## Determination of the pressure required for a target mean nearest-neighbour distance in Li5BrCl4 (Immm)

The pressure at which the mean nearest-neighbour distance of Li5BrCl4 (Immm) reaches 2.40 Å, within 0.01 Å, was determined from PBEsol calculations performed with VASP. No runs are possible at settings other than 0, 2.5, 5, 7.5 and 10 GPa.

A value of 2.52 Å resulted from the initial run at 0 GPa. The value obtained so far was too high. Since pressure usually brings the atoms closer together, the search moved to 2.5 GPa, which gave 2.47 Å. The target is reached at about 6.0 GPa according to a straight line through the last two results. At 5 GPa, the closest available setting, 2.43 Å was found. Linear estimation from the last two runs gives approximately 6.9 GPa. The calculation was therefore performed at 7.5 GPa, the nearest setting available, and gave 2.40 Å. This is within the tolerance, and the search was therefore ended.